Finding the biaxial strain in the (001) plane that sets the band gap of Sr2MgWO6 (I4/m)

We look for the biaxial strain in the (001) plane at which Sr2MgWO6 (I4/m) has a band gap of 3.057 eV. A deviation of up to 0.006 eV is accepted. Each run is a revPBE+SOC calculation with the unnamed plane-wave code. The list of possible settings is fixed: -3, -2, -1 and 0 %. Runs at other settings are not possible.

Run 1 is at −3 % and gives 3.143 eV. Run one sat at the edge of the available settings. The value it gave was too high. So the search can only move one way from here. Next up is −2 %, which gives 3.104 eV. A straight line through the last two points hits the target near −0.8 %. Running at −1 %, the closest setting, gives 3.054 eV. This matches 3.057 eV within the tolerance. No further runs are needed.